Target: a density of 5.57 g/cm³ for Ta3SbO10 (P4mm), within 0.02 g/cm³. The setting varied is pressure, and each run is carried out with PBEsol in VASP 6.6.1. No intermediate settings are available, as runs are limited to 0, 3, 6 and 9 GPa.

We start at 0 GPa, which gives 5.22 g/cm³. At this point the result is too low. It is known that pressure raises the density, so the search moves to 3 GPa, obtaining 5.34 g/cm³. A linear estimate from the last two results puts the target at roughly 8.8 GPa, so the next run is at 9 GPa. It gives 5.57 g/cm³. This meets the target of 5.57 g/cm³ within the tolerance, which concludes the search.